The minimum direct gap of HfO2 (Pca2_1) as a function of biaxial strain in the (001) plane

At which biaxial strain in the (001) plane does the minimum direct gap of HfO2 (Pca2_1) reach 4.34 eV, within 0.01 eV? This is answered by calculations with RPBE in VASP. For this question, the available settings are -3.6, -2.4, -1.2 and 0 % only.

We begin at 0 %, which yields 4.61 eV. An extreme setting was used first, and the value it produced is above the target. Because no setting lies further out, the search proceeds inward to -2.4 %, which gives 4.47 eV. A straight line through the last two points puts the target near -4.6 %. We run at -3.6 %, the nearest available setting, and obtain 4.35 eV. With 4.35 eV at -3.6 %, the target of 4.34 eV is met. In all, three runs were made.